### Selecting from crystals of three elements by minimum direct gap

This search asks which of 11 crystals of three elements reaches a minimum direct gap of 1.83 eV, within 0.06 eV. The minimum direct gap is computed for a single candidate at each step, with rev-vdW-DF2 in VASP 6.6.1.

Earlier calculations give the formation energy of each candidate, listed below.

| candidate | structure | formation energy (eV/atom) |
|---|---|---|
| GePSe3 | C2/m | −0.13 |
| P2Te2S | R-3m | 0.06 |
| PbBi2Te4 | R-3m | −0.27 |
| GaB2N3 | Cmcm | −0.76 |
| Ga2PBr | R3m | −0.34 |
| SrGeS2 | Pmc2_1 | −1.37 |
| GeSnS2 | Cmc2_1 | −0.46 |
| MgPbSe2 | Cm | −0.73 |
| Ga2SeS | P-6m2 | −0.64 |
| CdSnO2 | Pm | −1.15 |
| InB2N3 | R-3c | −0.61 |

Earlier results for crystals of three elements show that those with a higher formation energy mostly have a smaller minimum direct gap. We use this to guide the choice.

For GePSe3, the first candidate, we obtain 0.83 eV. That is too low, so the next candidate should have a lower formation energy: GaB2N3, with −0.76 eV/atom. It gives 2.59 eV. A straight line through the last two results puts the target at a formation energy of about −0.49 eV/atom. Of the crystals left, GeSnS2 comes nearest, at −0.46 eV/atom, and gives 1.00 eV. A linear estimate from the last two results points to a formation energy near −0.62 eV/atom. Among those left, InB2N3 is closest with −0.61 eV/atom, and its result is 2.18 eV. After four runs, the search ends without a match. Judging by the results so far and the rule that guided the search, the crystal we want should have a formation energy between −0.61 eV/atom and −0.46 eV/atom, but none of the untried candidates falls in that range. The closest result came from InB2N3, at 2.18 eV.